Which of 11 crystals of three elements has a volume per atom of 11.885 Å³, within 0.400 Å³? The volume per atom is calculated with PBE+D3(BJ) in the unnamed plane-wave code, one candidate at a time. The following table gives the known mean atomic mass of every candidate.

| candidate | structure | mean atomic mass (u) |
|---|---|---|
| Y2CF2 | P-3m1 | 45.56 |
| TaCuF3 | cubic perovskite | 60.30 |
| SrTiO3 | I4/mcm | 36.70 |
| Ga8Se3S5 | Pm | 59.69 |
| Zn3Ge2P6 | R-3m | 47.93 |
| Ga8Se5S3 | Pm | 65.55 |
| In2CdO4 | spinel | 58.01 |
| H3C2N | Cmc2_1 | 6.84 |
| TiHSe2 | P-3m1 | 51.70 |
| BaTiO3 | Amm2 | 46.64 |
| YPt2S4 | P-3m1 | 86.76 |

Earlier data on crystals of three elements show a tendency that helps here. Those with a higher mean atomic mass mostly also have a larger volume per atom, and the next candidate is chosen accordingly.

For Ga8Se3S5, the first candidate, the calculated volume per atom is 22.749 Å³. Because this is too high, we try H3C2N, which has a lower mean atomic mass (6.84 u), and obtain 9.997 Å³. The value is too low. A higher mean atomic mass should help, so SrTiO3 (36.70 u) is next. Its result is 11.927 Å³. That is within the tolerance of the target, and this crystal is the one we wanted.